This entry seeks, among 9 crystals of three elements, one with a transverse speed of sound of 4.68 km/s, within 0.10 km/s. The transverse speed of sound is calculated for one candidate at a time with PET-OMat-S in UPET 0.3.1. Known values of the mean nearest-neighbour distance from earlier calculations are collected for all candidates here.

| candidate | structure | mean nearest-neighbour distance (Å) |
|---|---|---|
| V2Ir9W | R3m | 2.6799 |
| Ti4CN3 | Pm-3m | 2.1362 |
| ZnCd7Te8 | P3m1 | 2.8317 |
| SrNi2O6 | P-31m | 1.9311 |
| FeCo6Pt | P4/mmm | 2.5130 |
| Al5Rh4Ir | P4/m | 2.5957 |
| MnFeCo2 | Pmmm | 2.4560 |
| Ta3NbC4 | Pm-3m | 2.2423 |
| AlB4P5 | Cm | 2.0133 |

In earlier results for crystals of three elements, crystals whose mean nearest-neighbour distance is larger mostly had a lower transverse speed of sound. The search follows this rule within the family.

Starting with MnFeCo2 gives 3.50 km/s. With the result too low, Ta3NbC4 is chosen for its smaller mean nearest-neighbour distance of 2.2423 Å. It returns 3.72 km/s. Since the result falls short of the target, AlB4P5 follows, its mean nearest-neighbour distance being smaller at 2.0133 Å. The result is 6.06 km/s. Joining the two latest results by a straight line points to a mean nearest-neighbour distance of roughly 2.1484 Å. Ti4CN3, with 2.1362 Å, is nearest among those left and yields 5.77 km/s. Search outcome: based on the results so far and the rule that guided the search, the wanted crystal should have a mean nearest-neighbour distance between 2.1362 Å and 2.2423 Å. None of the untried candidates falls in that range. The closest result was that of Ta3NbC4, at 3.72 km/s.